This search looks through 13 crystals that contain indium for a longitudinal speed of sound of 4.359 km/s, within 0.090 km/s. I ran PET-MAD-S 1.6 calculations in UPET for one candidate after another.

I list the candidates with their mean atomic mass, which was available before the search.

\begin{tabular}{lrr}
\hline
candidate & structure & mean atomic mass (u) \\
\hline
Mg5AlIn & C2/m & 38 \\
Al2GaIn2As5 & R3m & 73 \\
Y2GaIn3N6 & Cm & 56 \\
Al3In3Sb5P & P3m1 & 89 \\
KInSn & half-Heusler & 91 \\
InPt6Sb & P4/mmm & 176 \\
YAlIn2N4 & Cm & 50 \\
GaInAs2 & P3m1 & 84 \\
Al5InSb6 & Pmm2 & 82 \\
GaIn3Tl4C6 & Pm & 93 \\
GaIn2P3 & I-4m2 & 65 \\
Y2InN3 & Immm & 56 \\
InP & wurtzite & 73 \\
\hline
\end{tabular}

Earlier results for crystals that contain indium link the two properties: a higher mean atomic mass mostly means a lower longitudinal speed of sound. I pick the candidate accordingly. I started with Y2InN3 and obtained 6.739 km/s. Since the value exceeds the target, I took InPt6Sb, whose mean atomic mass is higher at 176 u. The result was 3.719 km/s. To bring the value up, I picked GaIn3Tl4C6, with a lower mean atomic mass (93 u), and got 3.835 km/s. Since the value falls short of the target, I took Al2GaIn2As5, whose mean atomic mass is lower at 73 u. The result was 4.684 km/s. By a linear estimate from the last two results, the target corresponds to a mean atomic mass near 81 u. The closest candidate left is Al5InSb6, at 82 u. It gave 4.304 km/s. That matches the target of 4.359 km/s within the tolerance, so this is the crystal I was after.